Target: a mean nearest-neighbour distance of 2.023 Å for EuGeN2 (P3m1), within 0.001 Å, set by biaxial strain in the (0001) plane. Runs use PET-OMat-S in UPET. Settings other than -2, -1, 0, +1 and +2 % are not available.

The search begins at 0 %, giving 2.017 Å. Because stretching a crystal usually moves its atoms apart, a value that is too low calls for a move to +2 %. That setting gives 2.027 Å. By a straight line through the last two results, the target lies at about +1.2 %. Run at the nearest setting, +1 %: 2.022 Å. This meets the target within the tolerance, and no further runs are needed.